# Solving for strain along [0001] under uniaxial stress: the density of Ti2CN (P3m1)

Which strain along [0001] under uniaxial stress yields a density of 5.25 g/cm³ (within 0.01 g/cm³) for Ti2CN (P3m1)? We answer with GFN1-xTB calculations in tblite 0.8.0. Only -2.4, -1.2, 0, +1.2 and +2.4 % are available as settings for the runs.

The first run, at -1.2 %, gives 5.33 g/cm³.

The current result is too high. We use the fact that stretching a crystal usually lowers its density and choose 0 % as the next setting. This run gives 5.30 g/cm³.

The linear estimate from the last two runs points to about +2.0 %. We run at +2.4 %, the closest available setting, and obtain 5.25 g/cm³.

With this run the target 5.25 g/cm³ is met within the tolerance. The search is complete after three runs.